To find a crystal with a formation energy of -2.2229 eV/atom, within 0.0900 eV/atom, among 11 crystals of four elements, the candidates are calculated successively with PBEsol in VASP 6.6.1.

The candidates, together with their mean nearest-neighbour distances from earlier calculations, are listed below.

| candidate | structure | mean nearest-neighbour distance (Å) |
|---|---|---|
| ScV2AgO6 | I-42m | 1.99 |
| SrZrPt2Bi2 | R3m | 2.78 |
| InAg7AuPb | Pm | 2.85 |
| Cd2Sn2As3P | C2 | 2.57 |
| NbMo2CN2 | P-6m2 | 2.18 |
| Li2TiCoO4 | P2/m | 1.98 |
| Cu4SiSn3P8 | C2 | 2.30 |
| LaMgNi2S6 | Fm-3m | 2.41 |
| Sc5Al2InN8 | I-4m2 | 2.00 |
| Li4TaNb3O12 | R3 | 1.92 |
| ZrHfTa2Si2 | Fmm2 | 2.65 |

Previous results for crystals of four elements indicate that the formation energy is mostly higher where the mean nearest-neighbour distance is larger. This relation informs the selection.

The search begins with Sc5Al2InN8, whose formation energy is calculated to be -1.3916 eV/atom. This result is too high, so a crystal with a smaller mean nearest-neighbour distance is taken next: Li2TiCoO4, with a mean nearest-neighbour distance of 1.98 Å. It gives -2.1928 eV/atom. The result matches the target of -2.2229 eV/atom, so this crystal is the one sought.